The aim is a crystal among 12 crystals that contain tantalum whose Debye temperature is 476.56 K, within 9.00 K. The Debye temperature is obtained with MACE-MPA-0 in MACE for one candidate after another. For each candidate, the volume per atom is known from earlier calculations:

| candidate | structure | volume per atom (Å³) |
|---|---|---|
| Ta3Nb3Si4 | Amm2 | 15.44 |
| TaNbMo | P3m1 | 17.26 |
| Ta5Co11 | P4mm | 12.77 |
| TaNb2VC2 | Cm | 13.29 |
| TaNb2SbO10 | Pm | 14.45 |
| ZrTaCN | P3m1 | 11.73 |
| TaTe4 | P4/mcc | 29.78 |
| YTaW3Mo | R3m | 18.58 |
| TaCo6W | Fm-3m | 11.92 |
| TaIr2Mo | P4/mmm | 15.49 |
| ScTaO4 | P2/c | 11.97 |
| TaTeO | Cmmm | 18.77 |

The choice among crystals that contain tantalum is guided by earlier results. Within crystals that contain tantalum, a larger volume per atom mostly comes with a lower Debye temperature. ZrTaCN comes first and gives a Debye temperature of 554.08 K. With the value too high, the next candidate is Ta3Nb3Si4, with a larger volume per atom (15.44 Å³). It yields 473.89 K. This crystal satisfies the target, and no further candidates are needed.